This search varies the biaxial strain in the (0001) plane for NbAlN2 (P-3m1). The target is a density of 6.53 g/cm³, give or take 0.03 g/cm³. The calculations use PBE in the unnamed plane-wave code. The runs are limited to -2.4, -1.2, 0, +1.2 and +2.4 %.

First run: at +2.4 %, the value is 6.02 g/cm³.

So far the result is too low. Since stretching a crystal usually lowers its density, the next run uses 0 %. The result is 6.27 g/cm³.

A linear estimate from the last two runs points to about -2.5 %. We run at -2.4 %, the closest setting available. The result is 6.53 g/cm³.

The tolerance is met, so the search ends. It took three runs in total.

The table gives each run in the sequence in which it was done.

```json
[
  {"strain (%)": 2.4, "density (g/cm³)": 6.02},
  {"strain (%)": 0, "density (g/cm³)": 6.27},
  {"strain (%)": -2.4, "density (g/cm³)": 6.53}
]
```